Finding a target density among crystals of space group Pn-3m

Target: a density of 3.00 g/cm³, tolerance 0.30 g/cm³, among 11 crystals of space group Pn-3m. The calculations use r2SCAN in VASP 6.6.1 and treat one candidate at a time.

Already known for each candidate is the mean atomic mass, listed here:

| candidate | mean atomic mass (u) |
|---|---|
| Cu2S | 53.05 |
| Mg3As2 | 44.55 |
| GeC2N4 | 21.81 |
| Li2S | 15.31 |
| Ag2S | 82.60 |
| Au2S | 142.00 |
| Zn3P2 | 51.62 |
| Sn3As2 | 101.19 |
| Li2O3 | 12.38 |
| V2MnGa2Ni3 | 59.04 |
| Na2O | 20.66 |

For crystals of space group Pn-3m, earlier results link a higher mean atomic mass to a higher density in most cases. The search uses this to pick candidates. The candidate V2MnGa2Ni3 goes first and gives 8.32 g/cm³. The value is too high. Next comes Li2O3, with a lower mean atomic mass of 12.38 u, and it gives 2.38 g/cm³. The last two results, joined by a straight line, call for a mean atomic mass near 17.25 u. Among the candidates left, Li2S at 15.31 u comes nearest and gives 1.08 g/cm³. For Li2S, the value moves the wrong way. The mean atomic mass alone does not settle the outcome. Since the value is too low, we choose Zn3P2, whose mean atomic mass is higher at 51.62 u. Its result is 4.76 g/cm³. A linear estimate points to a mean atomic mass of roughly 34.25 u. The closest remaining candidate is Mg3As2, with 44.55 u. It yields 3.17 g/cm³. The target is met by Mg3As2, at 3.17 g/cm³.